The goal is an effective hole mass of 1.267 mₑ, with a tolerance of 0.050 mₑ. We go through 10 crystals that contain lutetium one at a time and calculate the effective hole mass with SCAN in VASP.

For each candidate, earlier calculations supply the band gap, shown in the table that follows.

```
candidate   structure  band gap (eV)
LaLuAl2O6         R32            5.4
LuYAl2O6          R32            6.0
LuScO3           R-3c            3.5
LuScAl2Se6     P2_1/c            0.8
LuYAl2O6        P-3m1            4.2
CsLuCdSe3        Cmcm            2.6
LuScAl2O6      P2_1/c            3.7
LaLuAl2O6       P-3m1            3.9
LuYTa2O8           P2            4.5
LuScAl2S6      P2_1/c            1.2
```

Among crystals that contain lutetium, a larger band gap mostly goes with a larger effective hole mass, according to earlier results. The search uses this to choose among the candidates. The first candidate is LaLuAl2O6 (P-3m1), with an effective hole mass of 2.004 mₑ. Since the value is too high, the next choice is LuScAl2S6, with a smaller band gap of 1.2 eV. The calculation returns 0.671 mₑ. A linear estimate from the last two results points to a band gap near 2.4 eV. The closest remaining candidate is CsLuCdSe3, at 2.6 eV, and it yields 0.507 mₑ. With CsLuCdSe3, the result moves the wrong way despite the rule of thumb. Other factors besides the band gap matter, and the search goes on. Since the value is too low, the next choice is LuScAl2O6, with a larger band gap of 3.7 eV. The calculation returns 1.250 mₑ. This crystal is the one the search looks for, so the search ends here.